# Locating the pressure at which Al3InN4 (Pm-3m) attains a prescribed band gap

This section follows a search for the pressure that gives Al3InN4 (Pm-3m) a band gap of 2.01 eV, within 0.01 eV, the band gap being calculated with LDA in Quantum ESPRESSO. It should be kept in mind that the available settings are restricted to 0, 3, 6 and 9 GPa, and no calculation can be performed between or beyond them.

We begin at 0 GPa, where the calculation gives 1.85 eV. Since the first run used a boundary setting and fell short of the target, there was no choice about the direction in which to proceed. The following run, with 6 GPa, gave 1.96 eV.

A straight line through the last two runs reaches the target at about 8.7 GPa. The nearest available setting is 9 GPa, which gives 2.01 eV. With this value inside the tolerance, the search comes to an end.